Status of the search among crystals that contain zinc for a wanted band gap

The question is which of 15 crystals that contain zinc has a band gap of 1.6 eV, within 0.2 eV. I answer it by calculating the candidates one after another with HSE03 in VASP 6.6.1. For the structures I used geometries previously relaxed with PBEsol. The following table lists the known mean atomic mass for each candidate.

| candidate | structure | mean atomic mass (u) |
|---|---|---|
| ZnHgSe2 | P3m1 | 106 |
| Mg2ZnO3 | P-3m1 | 27 |
| MgZnHgS3 | P3m1 | 64 |
| Zn3BeSeS3 | P3m1 | 48 |
| Zn4HgTe2Se3 | R3m | 95 |
| HfZn2SnO6 | R3 | 52 |
| ZnSiN2 | R3m | 30 |
| Zn2HgTe2Se | I-4m2 | 111 |
| Zn4Cd2Hg2P4BrCl3 | Fmm2 | 75 |
| ZnCdSe2 | P3m1 | 84 |
| ZnF2 | rutile | 34 |
| Mg4ZnCdO6 | Cm | 31 |
| Zn8Se3S5 | P3m1 | 58 |
| ZnCuH4S2O10 | P-1 | 20 |
| CdZnS2 | P3m1 | 60 |

Among crystals that contain zinc, earlier results show that a higher mean atomic mass mostly goes with a smaller band gap. I let this guide which candidate to try.

Starting with Zn2HgTe2Se, I get 0.9 eV for the band gap.

The value is too low. So the next pick is Zn4HgTe2Se3, whose mean atomic mass is lower, at 95 u. It gives 0.3 eV.

The result for Zn4HgTe2Se3 moved away from the target, against the rule of thumb, so the mean atomic mass is not all that counts. I continue the search. Since the result is too low, I moved to Zn4Cd2Hg2P4BrCl3, whose mean atomic mass is lower at 75 u. The result is 2.0 eV.

A straight line through the last two results puts the target at a mean atomic mass of about 80 u. Of the remaining candidates, ZnCdSe2 comes nearest (84 u), and it gives 1.6 eV.

With this result, I have found the crystal I was looking for, after four runs.